At which strain along [010] under uniaxial stress does KNaTe2H2 (Pm) have a minimum direct gap of 4.40 eV? A deviation of up to 0.01 eV is accepted. The search uses GLLB-SC calculations run in GPAW. The crystal structures had been relaxed with PBE before these calculations. Calculations can be performed at 0, +1.2, +2.4 and +3.6 % and at no other setting.

The first setting is 0 %. It yields 4.53 eV.

The first run used a setting at one end of the range. Its result was too high. Only settings on one side now remain. The next run uses +1.2 %. It gives 4.46 eV.

A straight line through the last two runs reaches the target at about +2.2 %. The nearest available setting is +2.4 %. It gives 4.40 eV.

The target of 4.40 eV is met within the tolerance. The search stops here.